# Finding the pressure that gives HfNbGe2O8 (P-4m2) the lattice parameter c I want

The aim is to locate the pressure for which the lattice parameter c of HfNbGe2O8 (P-4m2) comes to 10.581 Å within 0.010 Å, using PBE in VASP 6.6.1. Runs are only possible at 0, 1.5, 3 and 4.5 GPa, so the answer has to come from one of those settings.

The first run, at 1.5 GPa, gives 10.707 Å. At this point the result is too high. We know that pressure usually shortens the lattice parameters, so the search moves to 4.5 GPa, and that run gives 10.585 Å. That meets the target within the tolerance, so we can stop here.